Take ZrSi2O6 (C222). Which biaxial strain in the (001) plane gives it a minimum direct gap of 6.315 eV, to within 0.006 eV? We'll find out by running mBJ in VASP. Structures first, then these numbers. The structures were relaxed with r2SCAN. We can't pick any setting we like. We can run at 0, +1.2, +2.4 and +3.6 %, and only there.

Let's begin at +1.2 %. We get 6.414 eV. We're above the target. Which way to move? One run can't say. So we try 0 %, and get 6.441 eV.

That moved us away from the target. So next is +3.6 %, on the other side. We get 6.311 eV. That is inside the tolerance. We end the search after three runs. If we interpolate between the runs, we'd hit exactly 6.315 eV at about +3.51 %.